The aim of this series is to determine at which pressure the mean nearest-neighbour distance of GaTlTeSe (P4mm) reaches 2.9191 Å, within 0.0060 Å. Calculations with PBEsol in VASP are used to answer this. The runs are restricted to 0, 4, 6 and 8 GPa, and no other settings are available.

The initial run was made at 0 GPa and produced 3.0477 Å. It is established that pressure usually brings the atoms closer together. Given that the value so far is too high, the next setting to examine is 6 GPa, and its result is 2.9426 Å.

A straight line through the last two runs reaches the target at about 7.3 GPa. The nearest available setting is 8 GPa, which gave 2.9194 Å. This lies within the tolerance of the target, and the search is concluded after three runs.